For Pd (fcc), the Grüneisen parameter depends on the share of Pd replaced by Pt. The search seeks a Grüneisen parameter of 2.47, within 0.02. The calculations use VASP with PBEsol. Calculations are available only at 0, 25, 50, 75 and 100 %.

A first calculation at 25 % yields 2.29. The value is below the target. The direction is not yet known, so a second run follows at 50 %. The result is 2.39. A straight line through the last two runs reaches the target at about 70 %. The nearest available setting is 75 %. It gives 2.47. The value is within the tolerance of the target, so the search stopped.